One at a time, 8 single layers that contain bromine are calculated with PBE in GPAW until one reaches an effective hole mass of 0.50 mₑ, within 0.03 mₑ.

For each candidate, the minimum direct gap from earlier calculations is as follows:

| candidate | minimum direct gap (eV) |
|---|---|
| LiBiBr4 | 2.679 |
| CuAuBr2O4 | 0.743 |
| LiGaBr4 | 2.146 |
| In2BrCl | 2.326 |
| PbBr2 | 3.151 |
| MgCdBr4 | 3.437 |
| AuBr | 2.081 |
| InBr | 2.416 |

Among single layers that contain bromine, earlier results link a larger minimum direct gap to a larger effective hole mass in most cases. The search uses this.

For In2BrCl, the first candidate, the effective hole mass comes out as 0.45 mₑ. A larger minimum direct gap should raise the result, so LiBiBr4 (2.679 eV) follows and gives 1.20 mₑ. Linear estimate: a minimum direct gap of about 2.350 eV. Nearest remaining candidate: InBr, at 2.416 eV, giving 0.48 mₑ. This crystal fits the target, and no further candidates are needed.